**Searching crystals of space group Cm that contain phosphorus for a target formation energy**

Target: a formation energy of -0.173 eV/atom, within 0.030 eV/atom. Candidates: 11 crystals of space group Cm that contain phosphorus. Method: PBEsol in VASP 6.6.1, one crystal per run.

From earlier calculations, the volume per atom of each candidate is already known:

| candidate | volume per atom (Å³) |
|---|---|
| Ga6PN5 | 12.6 |
| In6SbAsP4 | 27.2 |
| Al3In3As4P2 | 24.5 |
| Ga6As5P | 22.2 |
| AlIn6As6P | 27.0 |
| B6AsP5 | 11.9 |
| Al6PN5 | 11.8 |
| Al3GaSb3P | 26.7 |
| Ga4As3P | 22.0 |
| In6PN5 | 16.9 |
| TaNb3AsP3 | 15.9 |

In earlier results for crystals of space group Cm that contain phosphorus, candidates with a larger volume per atom mostly showed a higher formation energy. That trend guides the selection here.

The first candidate is Al3In3As4P2, and its formation energy comes out at -0.316 eV/atom.

To bring the value up toward the target, we try a larger volume per atom. AlIn6As6P, at 27.0 Å³, gives -0.225 eV/atom.

Too low. We move to a crystal with a larger volume per atom, namely In6SbAsP4 (27.2 Å³), which gives -0.162 eV/atom.

That result is within the tolerance, so this crystal is the one sought.